Picking one of the crystals of two elements by its band gap

Among 10 crystals of two elements, find one with a band gap of 0.6 eV (tolerance 0.1 eV). Calculations: HSE06 in VASP, one candidate per run. The structures were relaxed with LDA beforehand. Candidates and their known mean atomic mass:

| candidate | structure | mean atomic mass (u) |
|---|---|---|
| BeSe | zinc blende | 44.0 |
| Li2Se | antifluorite | 31.0 |
| ZnSe | zinc blende | 72.2 |
| AlSb | zinc blende | 74.4 |
| GeTe | rock salt | 100.1 |
| Ag2Te | antifluorite | 114.4 |
| PbS | rock salt | 119.6 |
| Si3Ge | C2/m | 39.2 |
| AlP | zinc blende | 29.0 |
| InP | wurtzite | 72.9 |

Among crystals of two elements, those with a higher mean atomic mass have mostly had a smaller band gap in earlier results. That guides which candidate to try.

I started with Si3Ge. Its band gap comes out as 1.1 eV. Since the value is too high, the next candidate is ZnSe, whose mean atomic mass is higher (72.2 u). Result: 2.7 eV. The result of ZnSe moved away from the target, so the mean atomic mass is only part of the picture. Since the value is too high, the next candidate is PbS, whose mean atomic mass is higher (119.6 u). Result: 0.6 eV. It matches 0.6 eV, which ends the search after three runs.